Crystals of space group P-43m: a search on elastic constant C44

Target: an elastic constant C44 of 72 GPa, within 2 GPa. The candidates are 11 crystals of space group P-43m. We run LDA calculations in SIESTA 5.4.2, one crystal after another.

Earlier calculations cover the volume per atom of each candidate. The values are collected in this table.

| candidate | volume per atom (Å³) |
|---|---|
| Li3TaS4 | 25.87 |
| Mg3CdTe4 | 32.96 |
| Si7Sn | 21.45 |
| ZnCd3S4 | 22.29 |
| Si3As4 | 21.28 |
| ZnCd3Se4 | 26.06 |
| Zn3CdO4 | 12.38 |
| Si7Ge | 20.23 |
| Si5Sn3 | 24.71 |
| SiGe4Sn3 | 26.27 |
| CdHg3Te4 | 34.12 |

The choice is guided by earlier results for crystals of space group P-43m. They show that a larger volume per atom mostly comes with a lower elastic constant C44.

For Mg3CdTe4, the first candidate, we get 18 GPa. Too low. We move to a smaller volume per atom and try Si7Ge (20.23 Å³). The result is 73 GPa. The result is close enough to the target. So this crystal is the one we wanted.